Using EAM in LAMMPS 22 Jul 2025, the mean nearest-neighbour distance is calculated for one candidate after another, in order to find which of 9 crystals of space group Pmmm reaches 2.7575 Å within 0.0100 Å. The candidates are listed below together with their known mean atomic mass.

| candidate | mean atomic mass (u) |
|---|---|
| FeCoPd2 | 81.9 |
| Ta3Mo5 | 127.8 |
| Ta3W5 | 182.8 |
| Fe5Co6Pt | 69.0 |
| FeCoNi2 | 58.0 |
| Fe3Co3Ni2 | 57.7 |
| Fe3Co2Ni7 | 58.0 |
| TaCuAgPt | 136.9 |
| FeCoPt2 | 126.2 |

Earlier results for crystals of space group Pmmm show that those with a higher mean atomic mass mostly have a larger mean nearest-neighbour distance. This guides the choice of candidates. The first crystal calculated is TaCuAgPt, with a result of 2.7279 Å. Since the value is too low, a candidate with a higher mean atomic mass is chosen, namely Ta3W5 (182.8 u). The calculation gives 2.7666 Å. This crystal is therefore the one sought, and the search ends.